Using VASP 6.6.1 with r2SCAN, we search for the strain along [11-20] under uniaxial stress at which SiSn3O8 (R-3) has a band gap of 1.83 eV, to within 0.01 eV. Runs can be done at 0, +1, +2 and +3 %, but not at any setting in between or beyond.

The search begins at 0 %, with a result of 2.04 eV.
The first run used the setting at one end of the range, and its value came out too high. That leaves only settings on one side, so the next run uses +1 %. It gives 1.97 eV.
A straight line through the last two runs reaches the target at about +3.0 %. The nearest available setting is +3 %, which gives 1.83 eV.
This lies within the tolerance, and we stop here after three runs.